Which thickness of a film with (11-20) faces puts the mean nearest-neighbour distance of CoPt (R-3m) at 2.5277 Å, within 0.0020 Å? Calculations with SevenNet-0 in SevenNet settle it. Runs are only available at 5.3, 6.7, 8 and 9.3 Å.

A first run at 6.7 Å gives 2.5216 Å. Too low. With one point the direction is unclear, so a second run at 8 Å gives 2.5267 Å. That meets the target of 2.5277 Å within the tolerance, so no further runs are needed.